Selection by net spin moment per atom within a set of crystals that contain iron

We sought to identify which of 10 crystals that contain iron has a net spin moment per atom of 1.077 μB, to within 0.040 μB, by calculating the net spin moment per atom of one candidate at a time with rSCAN in GPAW 26.7.0. All calculations were carried out on structures relaxed beforehand with PBEsol.

The table below gives the density of states near the Fermi level of every candidate as known from previous calculations.

| candidate | structure | DOS within 0.2 eV of the Fermi level (states/eV per atom) |
|---|---|---|
| Fe4Si3Pb | R3 | 0.697 |
| MnFe2Co | P4/mmm | 0.492 |
| Fe2BiSbO6 | R3 | 0.352 |
| FeCoNiPt | Pmmm | 0.486 |
| SrFe2Bi2 | I4/mmm | 0.405 |
| MnFe | CsCl type | 0.958 |
| FeNiPt2 | P4/mmm | 0.552 |
| Fe2TeSe | P-6m2 | 0.823 |
| Fe2BiAsO6 | R3 | 0.304 |
| MnFeB8 | P2/m | 0.157 |

Among crystals that contain iron, earlier results show that a higher density of states near the Fermi level generally goes with a larger net spin moment per atom. This trend guided the choice of candidates.

The search started with Fe2BiSbO6, yielding 0.945 μB.

Since the value was too low, SrFe2Bi2 was calculated next, its density of states near the Fermi level of 0.405 states/eV per atom being higher. The result was 1.062 μB.

This crystal thus satisfies the target of 1.077 μB and concludes the search.